Among 12 crystals of the CsCl type, we looked for a maximum zone-centre phonon frequency without LO shift of 142.0 cm⁻¹ to within 6.0 cm⁻¹, calculating one candidate at a time with PET-MAD-S 1.6 in UPET 0.3.1. Each candidate's mean atomic mass was available before the search:

```
candidate,mean atomic mass (u)
ScAg,76.41
HfRu,139.78
ZnCu,64.46
YAg,98.39
NbMo,94.43
AlCo,42.96
GaRu,85.40
YCu,76.23
LaAg,123.39
CsAu,164.94
YAu,142.94
YMg,56.61
```

Earlier results had shown that, for crystals of the CsCl type, the mean atomic mass and maximum zone-centre phonon frequency without LO shift mostly move in opposite directions, a higher mean atomic mass going with a lower maximum zone-centre phonon frequency without LO shift. This informed the choice. For YAu, the first candidate, the result was 96.1 cm⁻¹. Too low. The next candidate, LaAg, had a lower mean atomic mass of 123.39 u and came out at 90.9 cm⁻¹. For LaAg, the value moved away from the target, which showed that the mean atomic mass was not the only factor. We carried on with the search. Since the result was too low, we chose YAg, with a lower mean atomic mass (98.39 u). Its result was 115.6 cm⁻¹. A linear estimate gave about 71.67 u for the mean atomic mass. The closest candidate left was YCu, with 76.23 u, and it came out at 142.1 cm⁻¹. That matched the target of 142.0 cm⁻¹, and no further crystals were checked.